Among 11 crystals of space group I-42d, we look for one whose band gap is 1.41 eV, give or take 0.06 eV, using AM05 in VASP 6.6.1 to calculate one candidate after another. Earlier calculations supply one number per candidate, the formation energy:

```
candidate  formation energy (eV/atom)
GaAgTe2                       −0.2506
CdSnAs2                       −0.1071
LiAlTe2                       −0.6529
GaCuS2                        −0.5551
CdPbAs2                        0.0549
Ga2GeS                        −0.2744
SiSnAs2                        0.0885
KGaTe2                        −0.6401
GaAuTe2                       −0.2041
SiPbAs2                        0.0421
Ga2GeSe                       −0.2714
```

A pattern from earlier results for crystals of space group I-42d helps here: those whose formation energy is higher mostly have a band gap that is smaller.

1. The first candidate is LiAlTe2, with a band gap of 2.41 eV.
2. The value is above the target, so the next choice is Ga2GeS, with a higher formation energy of −0.2744 eV/atom, and it gives 0.70 eV.
3. The result is too low. Aiming higher, we pick a candidate with a lower formation energy, namely GaCuS2 with −0.5551 eV/atom, and obtain 0.90 eV.
4. The value falls short, which calls for a lower formation energy. Next comes KGaTe2, with −0.6401 eV/atom, and it yields 1.43 eV.

This crystal meets the target, and the search stops here.